## Adjusting the pressure to set the mean nearest-neighbour distance of Au (fcc)

Let us ask at what pressure the mean nearest-neighbour distance of Au (fcc) equals 2.903 Å, allowing a tolerance of 0.002 Å. The answer comes from calculations with r2SCAN, made in VASP 6.6.1. We are restricted to the settings 0, 2.5, 5 and 7.5 GPa, since these are the only ones for which calculations can be run.

A first calculation at 5 GPa yields 2.890 Å. The value so far is too low. Since pressure usually brings the atoms closer together, the next setting lies on the side that corrects this, and it is 0 GPa. It gives 2.918 Å. The last two runs, joined by a straight line, point to roughly 2.7 GPa. At 2.5 GPa, the nearest available setting, the result is 2.903 Å. The result meets the target of 2.903 Å within the tolerance, which ends the search after three runs.

The following table summarizes the runs just described, listed in the order in which they were made.

```
pressure (GPa)  mean nearest-neighbour distance (Å)
5                                             2.890
0                                             2.918
2.5                                           2.903
```